Dependence of the mean nearest-neighbour distance of Ni3Mo (Pmmn) on the biaxial strain in the (001) plane

The question is at which biaxial strain in the (001) plane the mean nearest-neighbour distance of Ni3Mo (Pmmn) reaches 2.4598 Å, within 0.0006 Å. Calculations with HSEsol in the unnamed code provide the answer. Calculations are available only at 0, +0.8, +1.6 and +2.4 %, so the search is confined to these settings.

At 0 %, the initial run yields 2.4328 Å.

Because stretching a crystal usually moves its atoms apart, a result that is too low points to the side of the range where +1.6 % lies, and the run at that setting gave 2.4595 Å. This lies within the tolerance, and the search ended there.